This search looks for the biaxial strain in the (001) plane at which the mean nearest-neighbour distance of Sr2HfTiO6 (Amm2) hits 2.0484 Å to within 0.0008 Å, using LDA as implemented in GPAW. The setup allows runs at -0.75, 0, +0.75 and +1.5 % and at nothing in between.

We start at +1.5 % and get 2.0648 Å.

The current result is too high. It helps to recall that stretching a crystal usually moves its atoms apart. Following that, we moved to 0 %, with a result of 2.0541 Å.

A linear estimate from the last two runs points to about -0.80 %. We run at the closest available setting, -0.75 %, and get 2.0483 Å.

That meets the target of 2.0484 Å within the tolerance, so no further runs are needed.